# Mean nearest-neighbour distance of ZnHgTeS (Cm) as a function of share of S replaced by Se

Aim: to find the share of S replaced by Se at which the mean nearest-neighbour distance of ZnHgTeS (Cm) reaches 2.610 Å, within 0.004 Å. Method: PET-MAD-S 1.6 calculations in UPET. No setting other than 0, 25, 50, 75 and 100 % can be used in the runs.

Starting at 25 %, the calculation yields 2.551 Å. This is too low. As the direction is not yet known, a second run is made at 75 %, giving 2.580 Å. Not far enough yet. The next setting, 100 %, lies further in the same direction and returns 2.612 Å. This meets the target of 2.610 Å within the tolerance, and the search stops here. Interpolation between runs: exactly 2.610 Å at about 98.4 %.